The task is set for AlAs (zinc blende). At which shear strain between [001] and [110] does its lattice thermal conductivity at 300 K come to 102.0 W/(m K), within 0.4 W/(m K)? Calculations with r2SCAN in the unnamed plane-wave code are used to answer this. No settings other than 0, +1.5, +3 and +4.5 % can be used for the runs.

The starting point is 0 %. There, 102.8 W/(m K) is found. Too high a value was returned by the first run. That run had been made at an extreme setting. For this reason the remaining candidates all lie on one side, and +1.5 % is taken next. The result is 100.8 W/(m K). Between 0 % and +1.5 %, no further settings are available. The target of 102.0 W/(m K) falls between their results, but neither is within the tolerance. The closer value, 102.8 W/(m K), is given by 0 %. By a straight line between the two results, the target would be reached at about +0.6 %.